## Screening crystals of space group P-3m1 for a chosen maximum zone-centre phonon frequency without LO shift

In this example we search 12 crystals of space group P-3m1 for a maximum zone-centre phonon frequency without LO shift of 667 cm⁻¹, allowing 20 cm⁻¹, and we calculate the maximum zone-centre phonon frequency without LO shift of one candidate at a time with PBEsol in the unnamed code.

The table below gives the bulk modulus of every candidate, taken from earlier calculations.

| candidate | bulk modulus (GPa) |
|---|---|
| Pd3Si2 | 170.6 |
| Hf2PC | 185.6 |
| Zr2TaC2N | 280.6 |
| Ta2NbGe3 | 162.0 |
| Ti2VC3 | 287.9 |
| TaMo2 | 257.3 |
| LaCd2Ge2 | 65.6 |
| Ba3Ti2SnO9 | 170.1 |
| BaCd2P2 | 58.3 |
| KTiS2 | 62.1 |
| InBi2N3 | 146.6 |
| Cu3AuSn4 | 92.3 |

Our choice is guided by earlier results for crystals of space group P-3m1, in which a higher bulk modulus mostly went along with a higher maximum zone-centre phonon frequency without LO shift.

Beginning with Pd3Si2, we find a maximum zone-centre phonon frequency without LO shift of 299 cm⁻¹. Since the value is too low, the search turns to a higher bulk modulus, choosing Ti2VC3 (287.9 GPa). It gives 702 cm⁻¹. By a linear estimate from the last two results, the target should lie at a bulk modulus of about 277.7 GPa. The candidate left that comes nearest is Zr2TaC2N, with 280.6 GPa, and its result is 644 cm⁻¹. So the search comes to an end without finding the crystal. If the guiding rule holds, its bulk modulus ought to lie between 280.6 GPa and 287.9 GPa, and the results gathered so far agree with that, but no candidate we have not yet tried has a bulk modulus in this range. The closest value we obtained was 644 cm⁻¹, for Zr2TaC2N.